Calculations with SevenNet-l3i5 in SevenNet are used to identify which of 8 crystals that contain arsenic reaches a volume per atom of 32.97 Å³, within 0.30 Å³, by taking the candidates one at a time.

The mean atomic mass is already known for every candidate, and the table below lists it.

```
candidate,mean atomic mass (u)
In2SbAs (R3m),106.58
Al5GaSb3As3 (Pm),66.22
SbAs3 (R-3m),86.63
MnFeAs2O6 (R3m),35.66
SrPd2AsP (P4mm),81.27
Al3InAs4 (R3m),61.93
AlGa2As3 (Imm2),65.20
Al5InAs4P2 (Pmm2),50.95
```

Among crystals that contain arsenic, a higher mean atomic mass has mostly gone together with a larger volume per atom in earlier results, and the search uses this to decide which candidate to try. Our first calculation is for SbAs3, and it returns a volume per atom of 25.18 Å³. The result falls short of the target. We therefore choose In2SbAs, with its higher mean atomic mass of 106.58 u, and the calculation gives 33.09 Å³. Because this result meets the target of 32.97 Å³ within the tolerance, this crystal is the one the search was after.